### Which of the films that contain aluminium has the wanted electron affinity

Which of 11 films that contain aluminium has an electron affinity of 4.116 eV, within 0.090 eV? We calculate the electron affinity one candidate at a time with PBE in CP2K. Geometries were taken from an earlier relaxation with PBEsol. The table lists the band gap of each candidate from earlier calculations.

\begin{tabular}{lrrr}
\hline
candidate & crystal structure & film & band gap (eV) \\
\hline
AlN(11-20) & P6\_3/mmc & 13.2 Å & 2.1 \\
Sc2AlGa3N6(10-10) & P31m & 14.8 Å & 2.1 \\
GaAlN2(11-20) & R3m & 6.3 Å & 2.1 \\
AlGa4Bi5(100) & Imm2 & 9.0 Å & 0.2 \\
AlGaPN(11-20) & P3m1 & 5.3 Å & 1.1 \\
Al2GaInP4(11-20) & R3m & 9.8 Å & 1.0 \\
AlGaInAs3(010) & Imm2 & 4.1 Å & 1.4 \\
Al2Ga2InAs5(11-20) & R3m & 4.1 Å & 1.7 \\
Al3InN4(11-20) & P3m1 & 4.8 Å & 1.2 \\
YAlN2(11-20) & P3m1 & 3.5 Å & 1.9 \\
TaAlO4(010) & Pbcn & 16.9 Å & 3.3 \\
\hline
\end{tabular}

In films that contain aluminium, a smaller electron affinity mostly goes with a larger band gap, according to earlier results. This guides the search.

The first candidate is AlN(11-20). Its electron affinity comes out as 2.530 eV. This is too low, so we pick a crystal with a smaller band gap: Al2GaInP4(11-20), at 1.0 eV. It gives 4.551 eV. A straight line through the last two results puts the target at a band gap of about 1.2 eV. Of the remaining crystals, Al3InN4(11-20) comes nearest (1.2 eV). It gives 4.090 eV. This is the crystal we wanted. We stop here.